For Nb4Se5S3 (P3m1), the biaxial strain in the (0001) plane is sought at which the in-plane stress equals -3.462 GPa to within 0.600 GPa. The runs use PBE+D3(BJ) in VASP. Calculations can be done at -3, -1.5, +1.5 and +3 % and at no other setting.

The search begins at +1.5 %, with a result of 3.021 GPa. It is known that more stretching needs more tensile stress. With the current value too high, the search continues at -3 %, which yields -6.884 GPa. The last two runs, joined by a straight line, point to about -1.4 %. At -1.5 %, the nearest setting available, the result is -3.307 GPa. This agrees with -3.462 GPa to within the tolerance, and the search is complete.